Calculations with PBE in SIESTA 5.4.2 are used to find at which pressure the change in volume per atom of V2O5 (I4/mmm) comes to −5.45 %, within 0.40 %. Runs could be performed at 4, 8, 12 and 16 GPa and at no other settings.

The first run, at 16 GPa, gives −10.81 %. With the first run placed at the extreme end of the range and its result too low, the search could only move in one direction. 8 GPa was therefore tried next, giving −5.47 %. Since this is within the tolerance of the target value, the search was complete after two runs.